The question here is the share of Se replaced by S at which HgSe (wurtzite) attains a mean nearest-neighbour distance of 2.63 Å, within 0.01 Å, and it is answered by calculations with Stillinger-Weber in LAMMPS 22 Jul 2025. Runs could be performed at 0, 25, 50, 75 and 100 % and at no other settings.

A first calculation at 100 % gives 2.54 Å. With the first run placed at the extreme end of the range and its result too low, the search could only move in one direction. 75 % was therefore tried next, giving 2.55 Å.

The last step went the right way but not far enough, so the next run is at 50 %, further on. It gives 2.56 Å. Further along, at 0 %, the value becomes 2.63 Å, the previous step having been too short. That result is within the tolerance, and no further runs were needed.